# Setting the density of ReSnS4 (P3m1) by adjusting the pressure

Which pressure brings the density of ReSnS4 (P3m1) to 5.832 g/cm³, within 0.010 g/cm³? rev-vdW-DF2 calculations in VASP 6.6.1 give the answer. The only available settings are 0, 0.5, 1 and 1.5 GPa.

A first run at 1 GPa yields 5.991 g/cm³. The value so far is too high. Since pressure raises the density, the next run uses 0.5 GPa, which gives 5.918 g/cm³. A straight line through the last two runs reaches the target at about -0.09 GPa. The nearest available setting, 0 GPa, gives 5.836 g/cm³. This is within tolerance of the target, so the search ends.